**Biaxial strain in the (0001) plane as a control parameter for the density of MoSeS (P-6m2)**

It is to be determined at which biaxial strain in the (0001) plane the density of MoSeS (P-6m2) reaches 6.106 g/cm³, within 0.008 g/cm³. This is answered by calculations with SevenNet-0+D3(BJ) in SevenNet. Calculations can be performed only at -0.75, 0, +0.75 and +1.5 %.

The first run is made at 0 % and gives 6.161 g/cm³. So far the result is too high. It is known that stretching a crystal usually lowers its density. The search is therefore moved to +0.75 %, and 6.106 g/cm³ is obtained. The search therefore ends, the target of 6.106 g/cm³ having been reached within the tolerance after two runs.